Calculations with r2SCAN in VASP 6.6.1 are used to find at which biaxial strain in the (001) plane the in-plane stress of YSc4N5 (C2/m) comes to 7.6 GPa, within 0.9 GPa. Runs are possible only at -2, -1, +1 and +2 %.

The search begins at +1 %, which gives 4.2 GPa. So far the value is too low. We know that more stretching needs more tensile stress. The search therefore moves to +2 % and obtains 8.0 GPa. The target is met within the tolerance, and the search is complete. An interpolation between runs puts the exact value of 7.6 GPa at about +1.89 %.